Which of 15 films that contain caesium has an electron affinity of 3.59 eV, within 0.10 eV? The electron affinity is calculated with PBE in VASP, one candidate at a time. The table below lists the band gap for each candidate, as obtained in earlier calculations.

| candidate | crystal structure | film | band gap (eV) |
|---|---|---|---|
| CsH(110) | CsCl type | 5.4 Å | 2.1 |
| CsRbI2(11-20) | R-3m | 10.8 Å | 3.4 |
| CsCl(001) | rock salt | 14.2 Å | 4.6 |
| Cs2Se3(100) | Cmc2_1 | 16.2 Å | 0.9 |
| CsKTe3(110) | Cmc2_1 | 20.8 Å | 0.6 |
| Cs2IF(11-20) | R-3m | 9.6 Å | 3.4 |
| Cs2Rb2Se3S3(010) | Cm | 11.9 Å | 1.1 |
| Cs4RbF5(010) | C2/m | 6.4 Å | 3.8 |
| CsNaF2(11-20) | R-3m | 5.7 Å | 4.0 |
| Cs2CaZnBr6(110) | Fm-3m | 15.7 Å | 2.7 |
| CsClO4(001) | F-43m | 8.1 Å | 5.3 |
| Cs2S3(100) | Cmc2_1 | 7.8 Å | 1.7 |
| CsTlICl(110) | P4mm | 14.1 Å | 3.0 |
| CsKSnCl6(110) | F-43m | 3.7 Å | 3.0 |
| Cs2KI3(001) | – | 11 Å, Cs at the surface | 3.8 |

For films that contain caesium, a larger band gap has mostly been found together with a smaller electron affinity in earlier results. The next candidate was selected on this basis.

Starting with Cs2S3(100), an electron affinity of 2.42 eV is obtained. The value falls short of the target. A smaller band gap is chosen, that of Cs2Se3(100) (0.9 eV), giving 3.52 eV. This matches the target within the tolerance, and the search ends with this crystal.